Which of 11 point defects in crystals that contain silicon comes to a change in volume per atom of 3.16 %, within 0.30 %, was determined through successive optPBE-vdW calculations in VASP, one candidate per run. The candidates and their distance to the site's neighbours, as known from earlier calculations, are set out below.

```
candidate  crystal structure                      defect  mean distance to neighbours (Å)
PtSi                    Pnma  Cd-doped, cell of 32 atoms                             2.80
FeCo2Si              Heusler  Ge-doped, cell of 32 atoms                             2.48
HfNi2Si2              I4/mmm   W-doped, cell of 45 atoms                             2.96
CaSiO3      cubic perovskite  Bi-doped, cell of 40 atoms                             2.07
SiS2               CdI2 type   V-doped, cell of 27 atoms                             2.39
ZrCo2Si2              I4/mmm   V-doped, cell of 25 atoms                             2.96
MgCu2SiS4             Pmn2_1  In-doped, cell of 32 atoms                             2.47
SiO2                   I-42d                    12.5% Fe                             1.79
Si3N4                   P31c  Mg-doped, cell of 28 atoms                             1.98
Si                      Ia-3                    6.25% Bi                             2.75
Ir3Si                 I4/mcm                      25% Ge                             2.58
```

The choice was guided by earlier results for point defects in crystals that contain silicon, in which a larger distance to the site's neighbours usually accompanied a smaller change in volume per atom.

For W-doped HfNi2Si2, the first crystal calculated, the change in volume per atom is -0.94 %. Since the value falls short of the target, the next candidate is In-doped MgCu2SiS4, whose distance to the site's neighbours is smaller at 2.47 Å. Its result is 2.98 %. Its result meets the target of 3.16 % within the tolerance, which identifies it as the crystal sought.